Finding the biaxial strain in the (001) plane that gives HfTiNb2N4 (P2/m) a chosen strain normal to the plane

Target: a strain normal to the plane of 1.879 % for HfTiNb2N4 (P2/m), within 0.200 %. The setting to vary is the biaxial strain in the (001) plane. All runs use MACE-MPA-0 in MACE. The search is limited to -1.5, -0.75, +0.75 and +1.5 %. Runs cannot be made at any other setting.

A first calculation at -0.75 % gives 0.914 %.

So far the result is too low. Since a crystal that is stretched in a plane usually gets thinner across it, the search moves to -1.5 %. That run gives 1.778 %.

The target is met. The search ends here, after two runs.